Problem: find the biaxial strain in the (001) plane for which the strain normal to the plane of ZrTiSi3Ge (C2) is 0.28 %, within 0.06 %. Method: calculations with LDA, carried out in GPAW. We are restricted to runs at -2, -1, +1 and +2 %.

At -2 %, the first calculation gives 0.64 %. The value so far is too high. Since a crystal that is stretched in a plane usually gets thinner across it, the next setting to try is -1 %, which gives 0.31 %. This meets the target of 0.28 % within the tolerance, and the search ends.